### Finding the biaxial strain in its plane at which GeSe (single layer) reaches a target band gap

Calculations with PBE in PySCF 2.15.1 are used to determine the biaxial strain in its plane at which the band gap of GeSe (single layer) equals 1.03 eV, within a tolerance of 0.03 eV. All structures were first relaxed with PBEsol, and the calculations were then performed on them. The setup permits calculations at -1.5, 0, +1.5 and +3 %, and no other values can be chosen.

A first calculation is made at 0 %. The result is 0.86 eV. The value is below the target, and one run alone does not indicate the direction of change. A second run at +3 % gives 1.13 eV. The last two runs suggest, by a linear estimate, a setting of about +1.9 %. The closest one available is +1.5 %, and it yields 1.01 eV. This agrees with the target of 1.03 eV within the tolerance, which concludes the search after three runs.